### Adjustment of pressure for a prescribed band gap of ZrHfPb2O6 (R3m)

The pressure at which the band gap of ZrHfPb2O6 (R3m) comes to 3.020 eV, within 0.004 eV, is sought. Calculations were performed with PBE in VASP 6.6.1. No settings other than 0, 1.5, 3 and 6 GPa were considered in the calculations.

First, a run at 0 GPa is performed, giving 3.067 eV. A value that was too high was obtained in the first run, which used one of the two extreme settings. The remaining candidates all lay on one side, and 1.5 GPa was taken next. The result was 3.043 eV. By a linear estimate from the last two runs, the target lies at about 2.9 GPa. The run is made at the nearest available setting, 3 GPa, and gives 3.020 eV. The search ends at 3 GPa, where 3.020 eV meets the target. Three runs were needed.